# Search for a target elastic constant C12 among crystals that contain iridium

This record addresses the following question: which of 10 crystals that contain iridium has an elastic constant C12 of 65.7 GPa, within 5.0 GPa? The elastic constant C12 is calculated for one candidate at a time with HSE06 in the unnamed code.

The formation energy of each candidate is known from earlier calculations and is listed below.

```
candidate          formation energy (eV/atom)
AlIrO4 (I4_1md)                       -1.6515
InIrO4 (I4_1md)                       -0.9140
LiIr2Si (Heusler)                     -0.8487
NbAl5Ir2 (I4/mmm)                     -0.8084
GaIrO4 (I4_1md)                       -1.1288
HfMnIrGe (F-43m)                      -0.2833
NbRhIr2 (P4/mmm)                      -0.7630
IrSn (P6/mmm)                         -0.3034
Ta2IrW (Heusler)                      -0.3941
Al2CuIr (Heusler)                     -0.6867
```

In earlier results for crystals that contain iridium, the elastic constant C12 was mostly higher when the formation energy was higher. This tendency is used to select among the candidates. Al2CuIr is taken first. Its elastic constant C12 comes out as 169.2 GPa. The value is above the target. Next comes a crystal with a lower formation energy: AlIrO4, at -1.6515 eV/atom. Its result is 68.5 GPa. The result is close enough to 65.7 GPa, so this is the crystal that was looked for. The search took two runs.